Task: find the share of P replaced by Se at which TiMnP2 (P-3m1) has a lattice parameter a of 3.4217 Å, within 0.0010 Å. The runs use PBE in the unnamed code. The available settings are 0, 5.56, 12.5 and 25 %, and no others.

First run: 0 %. Result: 3.4021 Å. The first run sat at an end of the range. Its value was too low. So only the settings on one side are left. We try 5.56 % next and get 3.4068 Å. From the last two runs, a straight line puts the target at about 23.2 %. The nearest setting is 25 %. There we get 3.4299 Å. A linear estimate from the last two runs gives about 18.1 %. The closest setting we can use is 12.5 %. The result is 3.4216 Å. The value lies within the tolerance, so we stop.